## Searching crystals of four elements for a chosen formation energy

This search goes through 10 crystals of four elements to find one whose formation energy is -0.8937 eV/atom, within 0.0900 eV/atom. Candidates are run one at a time with vdW-DF-cx in SIESTA. Each candidate's mean atomic mass is known in advance. The values are:

```
candidate           mean atomic mass (u)
CaLi4HgSn2 (R-3m)                  63.23
Mg2ZnCdS4 (Cm)                     44.33
Ba2TiPbO6 (P4/mmm)                 62.57
Nb2NiRuSi2 (R-3m)                  66.96
Mg2ZnCdTe4 (Cm)                    92.10
Mg4CdHgAs4 (Pm)                    70.99
Mg2ZnCdSe4 (Cm)                    67.79
ZrSn2Pb3O9 (Pmm2)                  72.95
Y2AsPO8 (I-4m2)                    34.31
Pt4Se3SO4 (P3m1)                   92.77
```

The search is guided by a trend seen in earlier results for crystals of four elements. Those with a higher mean atomic mass mostly also have a higher formation energy.

The search begins with Mg2ZnCdTe4, whose formation energy is -0.5749 eV/atom. The result is above the target. We move to a crystal with a lower mean atomic mass, Mg4CdHgAs4 at 70.99 u, and obtain -0.4405 eV/atom. Here the rule of thumb fails: the result for Mg4CdHgAs4 lies further from the target. The mean atomic mass is only part of the picture, and the search continues. Since the value is too high, we pick Ba2TiPbO6, whose mean atomic mass is lower at 62.57 u. The calculation gives -2.6637 eV/atom. Drawing a straight line through the last two results, we expect the target near a mean atomic mass of 69.27 u. The closest remaining candidate is Mg2ZnCdSe4 at 67.79 u, which gives -0.9405 eV/atom. Its result is within the tolerance, so the search stops here with this crystal as the answer.